Here the task is to find, among 9 crystals of space group P-6m2 that contain bromine, a crystal whose maximum zone-centre phonon frequency without LO shift is 111.3 cm⁻¹, with a tolerance of 7.0 cm⁻¹. Each candidate is calculated separately with PBEsol, running VASP 6.6.1. I start from the bulk modulus of the candidates, which is known from earlier calculations:

| candidate | bulk modulus (GPa) |
|---|---|
| KSr2AsBr2 | 25.4 |
| RbGe2AsBr2 | 36.1 |
| In3IBr2 | 18.5 |
| CsSn2AsBr2 | 30.7 |
| KTiPBr2 | 40.7 |
| KSn2AsBr2 | 32.1 |
| RbSn2AsBr2 | 31.6 |
| Ti2BrN | 146.8 |
| KHfPBr2 | 40.9 |

Earlier results tell me that, for crystals of space group P-6m2 that contain bromine, the maximum zone-centre phonon frequency without LO shift mostly follows the bulk modulus. This guides which candidate I try next. I start with KHfPBr2, whose maximum zone-centre phonon frequency without LO shift comes out at 323.0 cm⁻¹. That is too high, so I turn to a crystal with a lower bulk modulus: In3IBr2, at 18.5 GPa. It gives 116.1 cm⁻¹. The result lies within the tolerance of the target, which makes this the crystal I wanted.